At what strain along [001] under uniaxial stress does Zr2HfTiN4 (C2/m) have a mean nearest-neighbour distance of 2.2037 Å, within 0.0008 Å? PBEsol runs in Quantum ESPRESSO are used to find out. At -1, 0, +1 and +2 % a run is possible, and at no other setting.

At 0 %, the first result is 2.1977 Å. Because stretching a crystal usually moves its atoms apart, a value that is too low calls for a move toward +1 %. There the result is 2.2036 Å. That is within the tolerance of the target, so the search ends.